Calculations with LDA in SIESTA are used, one candidate at a time, to find which of 10 crystals of four elements has an effective hole mass of 1.43 mₑ to within 0.10 mₑ. Relaxed structures were taken from a prior step with PBE. The table below lists the band gap of each candidate, taken from earlier calculations.

```
candidate           band gap (eV)
Si3GeSn4O16 (Pmm2)            1.4
Li2TaNbO6 (C2/c)              3.7
Na2Li2B2O5 (P1)               3.9
Ga3In3WO12 (R3)               1.7
LiAgPdO2 (Imm2)               0.6
Sc2InBN4 (I-4m2)              0.6
MgZnGa4O8 (F-43m)             2.6
Zn2GeSnO6 (R3)                1.5
Sr2ZrTiO6 (P4/mmm)            1.7
Al5GaSb2As4 (P1)              0.8
```

The choice of the next candidate draws on earlier results for crystals of four elements: there, a larger band gap mostly accompanies a larger effective hole mass. For Ga3In3WO12, the first candidate, the effective hole mass comes out as 4.24 mₑ. Too high a result points to a smaller band gap, and LiAgPdO2, at 0.6 eV, is calculated next, yielding 0.75 mₑ. The last two results, joined by a straight line, point to a band gap of about 0.8 eV. With 0.8 eV, Al5GaSb2As4 comes closest of the remaining candidates. Its result is 0.16 mₑ. The result for Al5GaSb2As4 moved away from the target, against the rule of thumb, so band gap is not all that counts. The search continues. To bring the value up, the next candidate is Zn2GeSnO6, whose band gap is larger at 1.5 eV. The result is 2.26 mₑ. From a straight line through the last two points, a band gap of about 1.2 eV should meet the target. The nearest candidate left is Si3GeSn4O16, at 1.4 eV, giving 1.44 mₑ. Since the result is close enough to the target of 1.43 mₑ, this is the crystal sought, found after five runs.